Calculations with GLLB-SC in GPAW were used to find at which biaxial strain in the (0001) plane the band gap of NaBiS2 (R-3m) came to 2.873 eV, within 0.005 eV. Structural relaxation had been carried out earlier with a different method, PBE. At no setting other than -1.5, -1, -0.5 and 0 % was a run possible.

At 0 %, the starting point, the result was 2.829 eV. The first run, at an extreme setting, had fallen short of the target. With only one direction open, -1 % came next. Its result was 2.899 eV. From the last two runs, a linear estimate placed the target at roughly -0.63 %. The nearest setting available was -0.5 %, which gave 2.874 eV. This met the tolerance, and the search stopped after three runs.